We determine the pressure at which the density of K (bcc) reaches 1.76 g/cm³, within 0.05 g/cm³, using r2SCAN calculations in the unnamed plane-wave code. Calculations are available only at 0, 0.3, 0.7, 1.5, 3, 5, 7.5 and 10 GPa.

A first run at 0 GPa returns 0.85 g/cm³. The value so far is too low. Since pressure raises the density, the next run used 3 GPa, which gave 1.28 g/cm³. Drawing a straight line through the last two results gives about 6.35 GPa for the target. At 7.5 GPa, the nearest setting available, the result is 1.63 g/cm³. From the last two runs, a linear estimate puts the target at about 9.17 GPa. The closest available setting is 10 GPa, which gives 1.79 g/cm³. This result lies within the tolerance, which ends the search after four runs.